Among 12 crystals that contain mercury, one with a formation energy of -1.2746 eV/atom within 0.0300 eV/atom is searched for. Each candidate is calculated in turn with PBE+D3(BJ) using SIESTA. Earlier calculations give the following values of volume per atom for the candidates.

| candidate | structure | volume per atom (Å³) |
|---|---|---|
| Hg4Te3Se | P-43m | 33.674 |
| CsHgSb | P6_3/mmc | 38.618 |
| Zn3Hg3Te2Se3S | P31m | 27.527 |
| ZnIn4HgS8 | F-43m | 22.564 |
| Mg2Hg2Te3Se | Pm | 31.841 |
| Zn5Cd2HgS8 | Pm | 21.358 |
| Hg6Si2O7 | C2/m | 16.494 |
| HgPbTeSe | P3m1 | 38.158 |
| CdHgTeSe | R3m | 32.083 |
| MgHgS10 | C2/m | 21.898 |
| MgHg3Te2S2 | P3m1 | 29.648 |
| In2HgS4 | spinel | 23.469 |

Among crystals that contain mercury, a larger volume per atom has mostly been found together with a higher formation energy in earlier calculations, and the search is guided accordingly.

The search starts with In2HgS4, for which -0.7531 eV/atom is obtained.

This is too high, so a crystal with a smaller volume per atom is taken next: Hg6Si2O7, with 16.494 Å³. It gives -1.2764 eV/atom.

The crystal sought is thus identified after two runs.